## A search through crystals of space group I-4m2 for a wanted value of minimum direct gap

The task is to find, among 14 crystals of space group I-4m2, one whose minimum direct gap is 4.00 eV to within 0.10 eV. Each candidate is calculated in turn with GFN1-xTB in tblite.

Earlier calculations give the mean nearest-neighbour distance of each candidate, listed in the table below.

```
candidate  mean nearest-neighbour distance (Å)
Si4PbC5                                 1.9637
B3PN2                                   1.6835
Si6GeC7                                 1.9424
B7As2N5                                 1.6904
Si2Ge                                   2.4445
B7P2N5                                  1.6663
Si2C3                                   1.8526
Si5Ge                                   2.4294
Si4Ge5Sn                                2.4763
ZrSi6C7                                 1.9585
B3AsP2                                  1.9941
Si6SnC7                                 1.9379
TiSi4C5                                 1.9240
Si4Ge5Pb                                2.4989
```

Earlier calculations on crystals of space group I-4m2 show that the minimum direct gap mostly decreases as the mean nearest-neighbour distance increases. This rule, which we apply only to crystals of space group I-4m2, guides the choice. Starting with Si4PbC5, we find a minimum direct gap of 1.95 eV. The result is below the target. The next candidate should have a smaller mean nearest-neighbour distance, so we take B3PN2 (1.6835 Å) and obtain 3.95 eV. This crystal meets the requirement, and we stop here after two runs.